The goal is the biaxial strain in the (0001) plane at which VReS4 (P-6m2) has a volume per atom of 15.84 Å³, to within 0.06 Å³. Each run uses PBE+D3(BJ) in GPAW 26.7.0. Only -1.5, 0, +1.5 and +3 % are open to calculation.

At 0 %, the result is 16.19 Å³.

Current value: too high. Because stretching a crystal usually gives it more volume, we move to −1.5 %. Result: 15.80 Å³.

This meets the target, 15.84 Å³, within the tolerance. The search took two runs.